Finding the biaxial strain in the (10-10) plane that gives Ru (hcp) a chosen density

The question is at which biaxial strain in the (10-10) plane the density of Ru (hcp) reaches 12.31 g/cm³, within 0.03 g/cm³. We answer it with r2SCAN calculations in VASP. For this question, only the settings -1.5, -0.75, 0, +0.75 and +1.5 % are open to us in the runs.

At 0 %, the first calculation gives 12.39 g/cm³. Known from physics: stretching a crystal usually lowers its density. With the current value too high, the search moves to +1.5 % and obtains 12.14 g/cm³.

From a linear estimate through the two most recent runs, the target should lie at about +0.48 %. The next run is at +0.75 %, the nearest available setting, and gives 12.26 g/cm³. Since 0 % and +0.75 % are adjacent settings and their results lie on opposite sides of the target of 12.31 g/cm³, the search cannot go further. Neither is close enough. Of the two, +0.75 % comes nearer, giving 12.26 g/cm³. Drawing a straight line between the two results, the target would lie at about +0.46 %.

The following table summarises the runs in the sequence in which they were performed.

| strain (%) | density (g/cm³) |
|---|---|
| 0 | 12.39 |
| 1.5 | 12.14 |
| 0.75 | 12.26 |